This search covers 13 crystals that contain titanium. It seeks a volume per atom of 16.51 Å³ (tolerance 0.30 Å³) and calculates it with PBEsol in VASP 6.6.1 for one candidate at a time. Known mean atomic masses of the candidates:

```
candidate,structure,mean atomic mass (u)
TiNbC2,R-3m,41.2
TiCo2,P6_3/mmc,55.2
TiMo2,cubic Laves,79.9
TiCo2,cubic Laves,55.2
TiIrSi,Pnma,89.4
ZrHfTi2S8,P422,51.8
CaMgTi2O6,Imm2,25.6
HfTiSi2Ge2,P2,71.3
Ti7V,P-6m2,48.3
TiMnZnPb,Pmm2,93.8
TiSnSe,P3m1,81.8
Ca2TiPbO6,P4/mmm,43.1
TiMo2CN2,P-3m1,46.6
```

Guide for crystals that contain titanium, from earlier results: a higher mean atomic mass mostly comes with a larger volume per atom.

Calculated first, TiCo2 (P6_3/mmc) has a volume per atom of 11.73 Å³. That is too low, so a crystal with a higher mean atomic mass is next: TiSnSe, at 81.8 u. It gives 20.34 Å³. The last two results, on a straight line, call for a mean atomic mass near 70.0 u. HfTiSi2Ge2 comes closest with 71.3 u and gives 15.62 Å³. A linear estimate gives a mean atomic mass of about 73.3 u. The closest remaining candidate is TiMo2, at 79.9 u, with 16.48 Å³. This crystal is the one looked for, found after four runs.